At which biaxial strain in its plane does the band gap of GaIn3Se3S (single layer) come to 1.71 eV, within 0.02 eV? Calculations with r2SCAN, run in VASP 6.6.1, are used to answer this. Runs can be performed at the following settings only: -0.75, 0, +0.75 and +1.5 %.

First, 0 % is tried, giving 1.85 eV.

The value is too high, and the direction to go is not yet clear. A second run at +1.5 % gives 1.60 eV.

A straight line through the last two runs reaches the target at about +0.84 %. The nearest available setting, +0.75 %, gives 1.72 eV.

With this, the target of 1.71 eV is matched within the tolerance. The search ends here.